Pressure and the volume per atom of CuSbSO (R3m)

We search for the pressure that brings the volume per atom of CuSbSO (R3m) to 17.20 Å³ within 0.08 Å³, using PBE in VASP 6.6.1. We can run calculations only at 0, 2, 4 and 8 GPa.

A first calculation at 0 GPa returns 17.72 Å³. The current result is too high, and pressure lowers the volume per atom. The search therefore tries 4 GPa next and obtains 16.76 Å³. From the last two runs, a linear estimate gives about 2.2 GPa. The closest setting is 2 GPa, and it gives 17.20 Å³. This is close enough to 17.20 Å³ to meet the tolerance, so no further runs follow.